We seek the biaxial strain in the (001) plane that brings the strain normal to the plane of PtIrSi2 (Pmn2_1) to −1.755 %. The tolerance is 0.200 %. Calculations use PBE in SIESTA 5.4.2. Calculations are available only at -2, -1, +1 and +2 %.

We start at −1 %. This gives 0.873 %. So far the value is too high. The next setting is +1 %, chosen because a crystal that is stretched in a plane usually gets thinner across it. It gives −0.849 %. Drawing a straight line through the last two results points to about +2.1 %. At the nearest setting, +2 %, the result is −1.683 %. The result lies within the tolerance. The search ends after three runs.